Calculations with PBEsol in VASP are used to find the strain along [110] under uniaxial stress at which the minimum direct gap of BaBrF (P4/nmm) equals 4.612 eV to within 0.007 eV. Only -2.4, -1.2, 0, +1.2 and +2.4 % are available as settings for the runs.

At 0 %, the first calculation yields 4.658 eV.

The value exceeds the target. To establish which way to go, a run at -1.2 % follows. It gives 4.611 eV.

The search ends at -1.2 %, where the value is 4.611 eV. Two runs were needed.